Finding a wanted mean nearest-neighbour distance among crystals that contain tin

We search 10 crystals that contain tin for one with a mean nearest-neighbour distance of 2.05 Å, within 0.02 Å. Each candidate is calculated in turn with PET-OMAD-S+D3(BJ) in UPET. Below, each candidate is shown with its mean atomic mass, which is known beforehand.

```
candidate,structure,mean atomic mass (u)
Li8SiSnO8,Amm2,18
SnCl4,P2/c,52
Ge3SnO8,C2/m,39
SnSe2,rutile,92
HfSnO4,Cmmm,60
Si5SnC6,P31m,28
Li8ZrSnO8,Amm2,22
HfSnCl8,P-1,58
CdCu2SnSe4,I-42m,84
MgSnN2,P3m1,43
```

The choice is guided by a trend seen in earlier results for crystals that contain tin: a higher mean atomic mass mostly means a larger mean nearest-neighbour distance. The search begins with Ge3SnO8. Its calculated mean nearest-neighbour distance is 1.90 Å. That falls short. A crystal with a higher mean atomic mass is next, namely SnCl4 at 52 u, giving 2.39 Å. From the last two results, a linear estimate suggests a mean atomic mass of about 43 u. We take MgSnN2, the nearest remaining crystal at 43 u, and get 2.04 Å. So this is the crystal that matches the target of 2.05 Å, and the search ends.